### Determination of the biaxial strain in the (001) plane that yields a prescribed mean nearest-neighbour distance in AlGaIn2N4 (Pc)

The aim is a mean nearest-neighbour distance of 1.957 Å for AlGaIn2N4 (Pc), with a tolerance of 0.001 Å. The required biaxial strain in the (001) plane is located by a series of PBEsol calculations in Quantum ESPRESSO. The settings considered here are restricted to -1.6, -0.8, 0, +0.8 and +1.6 %.

The search is begun at 0 %, where 1.974 Å is found. It is known that stretching a crystal usually moves its atoms apart. With the current value too high, the calculation was therefore repeated at -0.8 %, which yielded 1.966 Å. A straight line through the last two runs reaches the target at about -1.70 %. The nearest available setting, -1.6 %, gives 1.957 Å. The target is thus reached within the tolerance, and the search was completed after three runs.